Our task is to find the biaxial strain in the (001) plane for which the band gap of Sr2SiCN4 (C2/m) comes to 1.28 eV, allowing a deviation of 0.02 eV. The calculations are done with PBEsol in Quantum ESPRESSO 7.5. The calculations can only be run at the following settings: -2.4, -1.6, -0.8 and 0 %.

A first run at 0 % returns 1.49 eV. With the starting setting at one extreme and its result too high, the remaining options all lay in one direction. Following that direction, −0.8 % was run next and gave 1.40 eV. From a linear estimate based on the last two runs, about −1.87 % should reach the target. The closest setting available is −1.6 %, giving 1.29 eV. This result meets the target within the tolerance, so we stopped the search at this point.